For NaCNO (R3m), we searched for the pressure that brings the lattice parameter a to 3.405 Å, allowing a deviation of 0.020 Å, using PBEsol as implemented in VASP. Runs are available at 0, 4, 8 and 12 GPa and at no other settings.

At 0 GPa, the starting point, the result is 3.608 Å. The value so far is too high. Since pressure usually shortens the lattice parameters, the next run moved to 8 GPa, which gave 3.265 Å. The linear estimate based on the last two runs is about 4.7 GPa. Running at 4 GPa, the nearest setting on offer, gives 3.397 Å. This is within the tolerance of the target value, so the search ends here after three runs.

The table below lists all of the runs described above, in the order in which they were carried out.

| pressure (GPa) | a (Å) |
|---|---|
| 0 | 3.608 |
| 8 | 3.265 |
| 4 | 3.397 |